**Screening crystals that contain oxygen for a given minimum direct gap**

Which of 17 crystals that contain oxygen has a minimum direct gap of 5.82 eV, within 0.20 eV? The minimum direct gap is calculated for one candidate at a time, with r2SCAN0 in the unnamed plane-wave code. The crystal structures had been relaxed with PBEsol before these calculations. For all candidates, the mean atomic mass is known in advance. The values are as follows.

```
candidate   structure  mean atomic mass (u)
Lu2O3            R-3c                    80
KClO3          P2_1/m                    25
ScGaCu2O4       P-3m1                    38
Lu2Zr2O7        Fd-3m                    59
Mg2ZrTiO6        I4mm                    28
Hf3TiO8         P-4m2                    59
AlGa2InO6          R3                    38
BPO4              I-4                    18
BaSrHfTiO6     P4/nmm                    55
HfSiO4         Cmc2_1                    45
Hf2TiO6          Immm                    56
SiGeO4           P2_1                    27
Ba2ZrTiO6        Amm2                    51
La2HfPbO6         R-3                    76
LuAlGa2O6          R3                    44
BaSrZrHfO6     P4/nmm                    59
BaZr2SnO6        Pmm2                    53
```

Earlier results for crystals that contain oxygen suggest a rule. A higher mean atomic mass mostly comes with a smaller minimum direct gap. Candidates were chosen with this in mind.

SiGeO4 is calculated first. Its minimum direct gap comes out as 7.57 eV.

The result is above the target. So the next candidate has a higher mean atomic mass: LuAlGa2O6, at 44 u. It gives 6.64 eV.

This is too high. A crystal with a higher mean atomic mass is next. This is BaZr2SnO6, with a mean atomic mass of 53 u. It gives 5.21 eV.

From the last two results, a linear estimate gives a mean atomic mass of about 49 u. The next candidate is Ba2ZrTiO6, with 51 u. It gives 5.75 eV.

This crystal is the one sought. The search needed four runs in total.